The density of 15 crystals that contain tellurium is calculated one candidate at a time, with LDA in SIESTA, until one comes within 0.2 g/cm³ of 4.2 g/cm³. For each candidate, the mean atomic mass is known in advance. The values are:

```
candidate	structure	mean atomic mass (u)
Cd5TeSe2S2	R3m	91.17
PtWTe4	Cm	148.22
TiMo3Te8	P-6m2	113.04
Mg2Sc2Te2S3	P-3m1	54.43
Si2Te	Cmcm	61.26
Cd2TeSe	P3m1	107.85
Sc2HgTe2Se2	R3m	100.52
MgSnTe2	P-6m2	99.55
Ga3InTe4	I-42m	104.30
InTe	C2/m	121.21
Ga2Sn2Te5	P-3m1	112.76
Zn3Pb3Te5Se	P3m1	127.89
Pb2TeS	P4/mmm	143.51
TeSe	P2	103.29
Sn2Te3Se	P3m1	116.53
```

Among crystals that contain tellurium, earlier calculations indicate that those with a higher mean atomic mass generally also have a higher density, and the selection was made on this basis.

For the first candidate, TiMo3Te8, the density comes out as 7.6 g/cm³.

Since the result is too high, Mg2Sc2Te2S3 is chosen next for its lower mean atomic mass of 54.43 u. Its calculated value is 3.7 g/cm³.

From the last two results, a linear estimate gives a mean atomic mass of roughly 61.94 u. The nearest remaining candidate, Si2Te, has 61.26 u and gives 4.1 g/cm³.

As the result lies within the tolerance, the search ended with this crystal.